Finding the shear strain between [110] and [001] at which InP (zinc blende) reaches a target mean nearest-neighbour distance

For InP (zinc blende), the aim is to find the shear strain between [110] and [001] at which the mean nearest-neighbour distance comes to 2.542 Å, within 0.001 Å, using r2SCAN calculations in VASP 6.6.1. Only the settings 0, +1.2, +2.4 and +3.6 % were available for the runs.

A first run is made at +2.4 % and gives 2.547 Å. Since the value is too high and one run alone cannot show the direction, a second run follows at +1.2 %, giving 2.552 Å.

According to a linear estimate from the last two runs, the target lies near +3.6 %. The closest available setting, +3.6 %, gives 2.543 Å. Here the tolerance is met, and the search stops after three runs in total.